**Candidates for a target shear modulus among crystals with the rock-salt structure**

This section searches 8 crystals with the rock-salt structure for one with a shear modulus of 121 GPa to within 6 GPa, calculating the shear modulus of each candidate in turn with PW91 in VASP.

The mean nearest-neighbour distance of each candidate, known from earlier calculations, is listed below.

```
candidate  mean nearest-neighbour distance (Å)
InN                                      2.354
GeS                                      2.720
ScN                                      2.258
AlN                                      2.034
ZrN                                      2.299
VN                                       2.063
SiC                                      2.030
GeSe                                     2.835
```

For crystals with the rock-salt structure, earlier results indicate that the shear modulus is mostly lower when the mean nearest-neighbour distance is larger. This is used to select candidates.

First, VN is calculated, giving 162 GPa. The result is too high. ZrN, with a larger mean nearest-neighbour distance of 2.299 Å, follows and gives 151 GPa. Too high. Moving to a larger mean nearest-neighbour distance, InN (2.354 Å) is calculated next and gives 93 GPa. Search ended without a match. From the results obtained and the search rule, the wanted crystal should have a mean nearest-neighbour distance between 2.299 Å and 2.354 Å. No untried candidate falls in this interval. Closest result: InN, with 93 GPa.